I want to find which of the 13 crystals of three elements reaches a maximum zone-centre phonon frequency without LO shift of 695 cm⁻¹, within 20 cm⁻¹. To answer this I calculate one candidate at a time with revPBE+D3 in SIESTA. For each candidate, the volume per atom is known from earlier calculations:

| candidate | structure | volume per atom (Å³) |
|---|---|---|
| AlGaO3 | R3c | 9.29 |
| RbLuSe2 | R-3m | 30.09 |
| SrSnO3 | Imma | 13.96 |
| GaIn2Sb3 | I-4m2 | 33.86 |
| Hg3SeS2 | Imm2 | 27.09 |
| InCuSe2 | I-42d | 24.77 |
| MgZnO2 | Pmn2_1 | 12.41 |
| MgSiAs2 | I-42d | 23.53 |
| MgSiN2 | I-42d | 10.72 |
| Ga2TeSe | R3m | 28.65 |
| Al5SbP4 | I-4 | 22.05 |
| Zn2SeS | P-4m2 | 20.84 |
| MgAgP | Pnma | 17.60 |

Earlier results for crystals of three elements show that those with a larger volume per atom mostly have a lower maximum zone-centre phonon frequency without LO shift. This relation guides the choice among the candidates.

First run: MgZnO2, giving 534 cm⁻¹. Below the target, so next comes AlGaO3, whose volume per atom is smaller at 9.29 Å³. It gives 713 cm⁻¹. This crystal meets the criterion, so I stopped after two runs.